### Finding a crystal with a given minimum direct gap among crystals of space group P-4m2

The aim is to find, among 13 crystals of space group P-4m2, one with a minimum direct gap of 0.52 eV, within a tolerance of 0.10 eV. The calculations use PBEsol in VASP 6.6.1 and are done one candidate at a time. Earlier calculations give the mean nearest-neighbour distance for every candidate, as shown in the following table.

```json
[
  {"candidate": "ZrTiCo2Sb2", "mean nearest-neighbour distance (Å)": 2.5582},
  {"candidate": "CsNaMgSe2", "mean nearest-neighbour distance (Å)": 2.9280},
  {"candidate": "Cd3HgS4", "mean nearest-neighbour distance (Å)": 2.5288},
  {"candidate": "YAlN2", "mean nearest-neighbour distance (Å)": 2.0254},
  {"candidate": "Cd4Se3S", "mean nearest-neighbour distance (Å)": 2.5988},
  {"candidate": "AlGa7Sb8", "mean nearest-neighbour distance (Å)": 2.6489},
  {"candidate": "Li12WMoN8", "mean nearest-neighbour distance (Å)": 1.9642},
  {"candidate": "YGaN2", "mean nearest-neighbour distance (Å)": 2.0641},
  {"candidate": "Al3CuAs2Te2", "mean nearest-neighbour distance (Å)": 2.4966},
  {"candidate": "YInN2", "mean nearest-neighbour distance (Å)": 2.2019},
  {"candidate": "Zr2Hf4SiGeO16", "mean nearest-neighbour distance (Å)": 1.8632},
  {"candidate": "Cd2SeS", "mean nearest-neighbour distance (Å)": 2.5607},
  {"candidate": "ZrHfSe4", "mean nearest-neighbour distance (Å)": 2.6602}
]
```

Among crystals of space group P-4m2, a larger mean nearest-neighbour distance has mostly gone with a smaller minimum direct gap in earlier results. We use this to pick the next candidate.

For the first candidate, ZrTiCo2Sb2, the minimum direct gap comes out as 1.14 eV.

The result lies above the target, so the search moves to a larger mean nearest-neighbour distance. AlGa7Sb8, at 2.6489 Å, gives 0.15 eV.

A straight line through the last two results puts the target at a mean nearest-neighbour distance of about 2.6150 Å. Of the remaining candidates, Cd4Se3S comes nearest (2.5988 Å), and it gives 0.57 eV.

The search therefore ends with this crystal.